For TiAl3 (I4/mmm), we search for the strain along [110] under uniaxial stress that gives a volume per atom of 15.57 Å³, with a tolerance of 0.02 Å³. The calculations use PBEsol in the unnamed code. Calculations are limited to this set: -2, -1, 0, +1 and +2 %.

We start at +2 % and get 15.81 Å³.
A value that is too high has to be corrected, and because stretching a crystal usually gives it more volume, the correction means going to +1 %. That run gives 15.69 Å³.
A straight line through the last two runs reaches the target at about 0.0 %. The nearest setting available is 0 %, which gives 15.56 Å³.
This is within the tolerance of the target, so the search stops here.